## Exercise: a search through crystals that contain germanium for a chosen density

In this exercise, we search 12 crystals that contain germanium for one with a density of 12.724 g/cm³, to within 0.400 g/cm³. Each candidate is calculated separately with r2SCAN in VASP.

The following table gives the known mean atomic mass for each candidate.

| candidate | mean atomic mass (u) |
|---|---|
| SiGePb2 (C2/m) | 128.78 |
| GeO2 (Cc) | 34.88 |
| MnNiRhGe (F-43m) | 72.29 |
| ZnGeO3 (Amm2) | 37.20 |
| Pt2SiGe (Pmn2_1) | 122.72 |
| GeCO4 (F-43m) | 24.77 |
| Hf2GeSnO8 (Cm) | 56.36 |
| Ti2GeSnO8 (P3) | 34.59 |
| PtRuSiGe (Pm) | 99.22 |
| BaHgGeSe4 (Ama2) | 103.78 |
| GeO2 (I4/mmm) | 34.88 |
| Pt6SiGe2 (P-6) | 149.31 |

We pick candidates with one trend in mind. In earlier results for crystals that contain germanium, a higher mean atomic mass mostly came with a higher density.

We start with GeCO4. Its density is 2.723 g/cm³.

The result is below the target. We therefore pick a crystal with a higher mean atomic mass, Pt2SiGe (122.72 u), and get 12.935 g/cm³.

This lies within the tolerance of the target, so we have found our crystal.